The task is to find the share of As replaced by Sb that brings the volume per atom of InAs (zinc blende) to 29.32 Å³ within 0.40 Å³. To this end, calculations were performed with CHGNet 0.3.0 in the chgnet package. Only the settings 0, 25, 50, 75 and 100 % are open to calculation in the present work.

The initial run was made at 100 % and produced 36.65 Å³.
The first run used the setting at one end of the range, and its value came out too high. That leaves only the settings on one side, so 75 % is tried next. It gives 34.62 Å³.
On a straight-line estimate through the last two results, the target lies at about 10 %. The next run was therefore made at 0 %, the nearest possible setting, and gave 29.60 Å³.
The search is therefore complete, having required three runs in total.